Searching over pressure for a target lattice parameter c in LaNbO4 (I4_1/a)

For LaNbO4 (I4_1/a) I wanted the pressure at which the lattice parameter c reaches 11.399 Å, within 0.030 Å. I searched for it with r2SCAN+D3(BJ)-ATM calculations in the unnamed code. The settings are limited to 0, 3, 6 and 9 GPa, so any run has to use one of them.

I started at 0 GPa, which gave 11.581 Å. At this point the result was too high. It is known that pressure usually shortens the lattice parameters, and that told me which side to search on. The next setting was 6 GPa, with a result of 11.316 Å.

A straight line through the last two runs reaches the target at about 4.1 GPa. The nearest setting available is 3 GPa, and it gave 11.448 Å. This search ended without a match. 3 GPa and 6 GPa are next to each other among the available settings, and their results enclose 11.399 Å, yet both fall outside the tolerance. I record 3 GPa as the closest, with 11.448 Å. Interpolating linearly between them puts the target at about 4.1 GPa.

Here is the complete list of runs, in the sequence in which I made them:

| pressure (GPa) | c (Å) |
|---|---|
| 0 | 11.581 |
| 6 | 11.316 |
| 3 | 11.448 |